I looked for the pressure at which the volume per atom of Si2GeO6 (C222) comes to 13.59 Å³, within 0.20 Å³, using PET-OMAD-S in UPET 0.3.1. Runs are possible only at 0, 5, 10 and 20 GPa.

The first setting is 0 GPa. The result is 14.66 Å³. The value so far is too high. Since pressure lowers the volume per atom, the next run was 10 GPa, which gave 13.47 Å³. The result is within the tolerance. The search is finished after two runs.